Degree of spin polarisation near the Fermi level across crystals of space group R3: progress toward a match

We set out to find which of 9 crystals of space group R3 has a degree of spin polarisation near the Fermi level of 16.36 %, within 3.00 %, calculating the degree of spin polarisation near the Fermi level with PBEsol in the unnamed code for one candidate at a time. As a starting point, the volume per atom of each candidate, obtained in earlier calculations, is given in the table below.

```
candidate	volume per atom (Å³)
Ti2MnFeO6	10.125
CrFe3Si4	10.968
ScAl2RuO6	9.740
Fe3TeO6	10.845
Co3RuSi3Ge	11.548
Co3RuSi4	11.230
ScTiAl2O6	9.625
TiNiBi2Se6	23.495
GaFe2BiO6	10.674
```

Since earlier work on crystals of space group R3 found that a larger volume per atom usually accompanies a lower degree of spin polarisation near the Fermi level, the candidates were chosen with this in mind.

1. A first calculation, for Co3RuSi4, yielded a degree of spin polarisation near the Fermi level of 38.45 %.
2. That was higher than wanted, so the search continued with Co3RuSi3Ge, which has a larger volume per atom at 11.548 Å³. Its result was 40.89 %.
3. The result for Co3RuSi3Ge moved away from the target, contrary to the rule of thumb, so the volume per atom is evidently not all that counts. We continued the search from there. Since the value lay above the target, the next candidate was TiNiBi2Se6, which has a larger volume per atom of 23.495 Å³, and its calculation returned 16.62 %.

The search therefore stopped with this crystal as the one being looked for.